**Finding the biaxial strain in the (001) plane that gives Ag2Te (P2_1/c) a chosen volume per atom**

Using r2SCAN in VASP, we look for the biaxial strain in the (001) plane that brings the volume per atom of Ag2Te (P2_1/c) to 23.364 Å³, within 0.030 Å³. You may choose only among -1.5, -0.75, 0, +0.75 and +1.5 %, since no other settings can be run.

The first run, at 0 %, gives 23.045 Å³. To correct a value that is too low, we use the fact that stretching a crystal usually gives it more volume. This leads to +1.5 %, and the run gives 23.368 Å³. With this result close enough to 23.364 Å³, the search ends after two runs. Between the runs, an interpolation gives about +1.481 % as the point where the value equals 23.364 Å³ exactly.